This entry records the search for a crystal, among 11 films with (010) faces, with a net spin moment per atom of 0.4 μB, within 0.1 μB. The net spin moment per atom is calculated with PBEsol in VASP, one candidate at a time. The following table lists the mean nearest-neighbour distance of the candidates, taken from previous calculations.

| candidate | crystal structure | film | mean nearest-neighbour distance (Å) |
|---|---|---|---|
| Mn3AuPd2(010) | Cmmm | 12.0 Å | 2.68 |
| GdYGe2(010) | Amm2 | 4.3 Å | 2.73 |
| Fe3B10P2(010) | – | 8 Å, P at the surface | 1.78 |
| MnW(010) | Cmmm | 8.6 Å | 2.55 |
| Fe5Co(010) | Cmmm | 12.0 Å | 2.41 |
| FeCo(010) | Cmme | 7.9 Å | 2.38 |
| Fe3Ni2(010) | Fmmm | 3.8 Å | 2.36 |
| TiRuO4(010) | Cmmm | 6.6 Å | 1.87 |
| NaCoO2(010) | Pmmn | 6.5 Å | 1.99 |
| FeNiB2(010) | Amm2 | 5.7 Å | 1.91 |
| FeCoB2(010) | Pmc2_1 | 11.7 Å | 1.93 |

Earlier results for films with (010) faces show that those with a larger mean nearest-neighbour distance mostly have a larger net spin moment per atom. This trend guides the choice of the next candidate.

Calculated first, Fe3Ni2(010) gives a net spin moment per atom of 1.9 μB. With the value too high, TiRuO4(010) is chosen next for its smaller mean nearest-neighbour distance of 1.87 Å. The calculation returns 0.2 μB. A linear estimate from the two most recent results places the target near a mean nearest-neighbour distance of 1.93 Å. The closest remaining candidate is FeCoB2(010) (1.93 Å), which yields 0.3 μB. With this result inside the tolerance, the crystal sought has been found after three runs.